On the biaxial strain in the (001) plane required for a target volume per atom in Zr2HfVN4 (P4mm)

The question addressed here is at which biaxial strain in the (001) plane the volume per atom of Zr2HfVN4 (P4mm) equals 11.464 Å³ to within 0.020 Å³. Calculations with MACE-MPA-0 in MACE are used to answer it. The available runs are restricted to the settings -1, 0, +1 and +2 %.

The first run, at +1 %, gives 11.600 Å³.

The last value was too high. Because stretching a crystal usually gives it more volume, the search continued at −1 %, where the value is 11.310 Å³.

A linear estimate from the last two runs places the target near +0.1 %. The closest setting available, 0 %, yields 11.452 Å³.

With this result the target of 11.464 Å³ is met within the tolerance, and the search ends.